We sought the pressure at which the volume per atom of VW3Si4Ge4 (Imm2) reaches 14.34 Å³, within 0.03 Å³. The volume per atom was calculated with SevenNet-0 in SevenNet. Only 0, 2.5, 5 and 7.5 GPa are available as settings for the runs.

Starting at 5 GPa, we obtain 13.95 Å³. It is known that pressure lowers the volume per atom. The result so far was too low, so the next setting was 2.5 GPa. This gave 14.13 Å³. From a straight line through the last two results, the target lies at about −0.4 GPa. At 0 GPa, the closest setting, the value is 14.32 Å³. The search stops here, since the result matches 14.34 Å³ within the tolerance.